We want a minimum direct gap of 5.022 eV for NaCl (rock salt), within 0.004 eV. The setting to change is the strain along [001] under uniaxial stress. All runs are PBEsol calculations in VASP 6.6.1. We can only run the calculation at -1, 0, +1 and +2 %. No other settings are available.

The first setting is −1 %. It gives 5.043 eV. We started at an extreme setting. The value there is too high. This leaves settings on one side only. Next comes +1 %, with a result of 4.990 eV. The linear estimate from the last two runs is about −0.2 %. The closest setting we can use is 0 %. There the result is 5.020 eV. This meets the target. The search is over after three runs.